Locating the pressure that yields a desired lattice parameter c for SrAl2PbO6 (P4/mmm)

For SrAl2PbO6 (P4/mmm), we vary the pressure until the lattice parameter c matches 7.291 Å to within 0.010 Å, calculated with PBEsol in VASP. Runs can be carried out only at 0, 4, 8, 12 and 16 GPa, with no intermediate settings.

A first calculation at 0 GPa returns 7.505 Å.

4 GPa is chosen next because the value is too high and pressure usually shortens the lattice parameters. This run gives 7.443 Å.

A straight line through the last two runs reaches the target at about 13.8 GPa. The nearest available setting, 12 GPa, gives 7.335 Å.

A linear estimate from the last two points places the target near 15.3 GPa. We run the closest setting, 16 GPa, and obtain 7.284 Å.

The search is complete after four runs, since this value matches the target within the tolerance.